Finding the biaxial strain in the (001) plane at which SiGeO4 (Cc) reaches a target density

The question for SiGeO4 (Cc) is this: at which biaxial strain in the (001) plane does its density come to 2.754 g/cm³, within 0.008 g/cm³? Calculations with PBE in VASP will tell us. The calculations, however, can be carried out only at -1.6, -0.8, 0, +0.8 and +1.6 %, so any answer has to come from among these settings.

The search opens with a run at 0 %, which gives 2.830 g/cm³. We know that stretching a crystal usually lowers its density. With the current value too high, this points us toward +0.8 %, and the run there gives 2.790 g/cm³.

If we draw a straight line through the last two results, it meets the target at roughly +1.52 %. We therefore run at +1.6 %, the closest setting available, and obtain 2.752 g/cm³. This meets the target of 2.754 g/cm³ within the tolerance, which brings the search to an end.